We sought the pressure at which the lattice parameter b of CF4 (C2/c) reaches 4.01 Å within 0.01 Å, using HSE06+D3 calculations in VASP. Calculations are available only at the following settings: 0, 1, 2 and 3 GPa.

The first run, at 2 GPa, gives 4.05 Å.

Because pressure usually shortens the lattice parameters, a value that is too high indicates on which side the target lies. The next run was therefore made at 3 GPa and yielded 3.98 Å.

Between the neighbouring settings 2 GPa and 3 GPa, the computed values enclose the target of 4.01 Å, yet both lie outside the tolerance. The best available result is therefore that of 3 GPa, 3.98 Å. On linear interpolation, the target would be reached at approximately 2.6 GPa.